# Finding the biaxial strain in the (0001) plane at which TiGeC2 (P6_3mc) reaches a target maximum zone-centre phonon frequency without LO shift

Using LDA in VASP 6.6.1, we search for the biaxial strain in the (0001) plane at which the maximum zone-centre phonon frequency without LO shift of TiGeC2 (P6_3mc) equals 762 cm⁻¹ to within 1 cm⁻¹. Here the choice is limited: a run can be performed at -0.8, 0, +0.8 and +1.6 %, and at no other setting.

Our first run is made at +1.6 % and returns 758 cm⁻¹. The first run was made at one end of the range of settings, and its value came out too low. Only settings on one side of it are left to try, so we turn next to +0.8 %, which gives 762 cm⁻¹. The result therefore lies close enough to the target of 762 cm⁻¹, and we stop after two runs.